For InCdAgSe3 (Cm), the thickness of a film with (010) faces is sought at which the electron affinity comes to 3.69 eV, with a tolerance of 0.03 eV. Each run uses HSE06 as implemented in the unnamed plane-wave code. The available runs are restricted to the settings 4.3, 6.4, 8.5 and 10.7 Å.

At 8.5 Å, the first run yields 4.16 eV. The result lies above the target. To establish the direction, a second calculation is carried out at 4.3 Å, which yields 3.67 eV. The result agrees with the target of 3.69 eV within the tolerance, so no further run is needed.